Sought here is the biaxial strain in the (001) plane at which Mn3Ga2Co6Si (I4/mmm) attains a strain normal to the plane of -0.6 %, within 0.1 %, as calculated with MACE-MPA-0 in MACE 0.3.16. For this search, the permitted settings are -1, -0.5, +0.5 and +1 % and no others.

Starting at -1 %, the calculation yields 1.4 %.

So far the value is too high. Since a crystal that is stretched in a plane usually gets thinner across it, the next setting lies on the side that corrects this, and +0.5 % gives -0.6 %. Since the result falls within the tolerance of the target, the search ends.